At what biaxial strain in the (001) plane is the strain normal to the plane of Al6PtIr2 (Pmmm) equal to 0.3 %, within 0.1 %? PET-OMAD-S calculations in UPET 0.3.1 give the answer. Calculations can be done at -1, -0.5, +0.5 and +1 % and at no other setting.

Starting at -1 % gives 0.5 %. +0.5 % comes next, because a crystal that is stretched in a plane usually gets thinner across it and the value so far is too high. It gives -0.3 %. The last two results, joined by a straight line, hit the target at about -0.62 %. A run at -0.5 %, the nearest setting, gives 0.2 %. This meets the target of 0.3 % within the tolerance, and the search ends after three runs.